**Setting the lattice parameter c of MoP (WC type) by varying the pressure**

The lattice parameter c of MoP (WC type) depends on the pressure. Runs with vdW-DF-C09 in SIESTA are used to find where it comes to 3.191 Å, within 0.001 Å. Runs can only be done at 0, 2, 4 and 6 GPa. Nothing in between is available.

Starting at 0 GPa, the calculation returns 3.195 Å. So far the result is too high. It is known that pressure usually shortens the lattice parameters. This points to 4 GPa as the next setting, and it gives 3.185 Å. A straight line through the two latest runs crosses the target at about 1.6 GPa. The run at 2 GPa, nearest to this, gives 3.190 Å. This lies within the tolerance, and the search ends.